# Screening elemental crystals for a target transverse speed of sound

We sought, among 12 elemental crystals, a crystal with a transverse speed of sound of 3.328 km/s to within 0.400 km/s. Candidates were calculated one after another with Tersoff using LAMMPS.

Values of the volume per atom from earlier calculations are collected for all candidates in the following table.

```
candidate      volume per atom (Å³)
Si (R-3)                      18.19
C (R-3)                        5.60
Ge (P6_3/mmc)                 22.63
Si (Cmcm)                     21.98
Ge (P4_32_12)                 21.78
Si (I4/mmm)                   21.29
Si (Ia-3)                     18.33
Ge (I4/mmm)                   24.16
C (P6_3/mmc)                   5.67
Ge (Ia-3)                     20.98
Ge (diamond)                  22.63
C (diamond)                    5.67
```

For elemental crystals, earlier results indicate that the transverse speed of sound is mostly lower where the volume per atom is larger. The search made use of this relation. We began with Si (I4/mmm), for which the transverse speed of sound is 4.223 km/s. Since the result is too high, Ge (P6_3/mmc), whose volume per atom is larger at 22.63 Å³, was calculated next, giving 3.301 km/s. With the tolerance met, this crystal is identified as the one sought.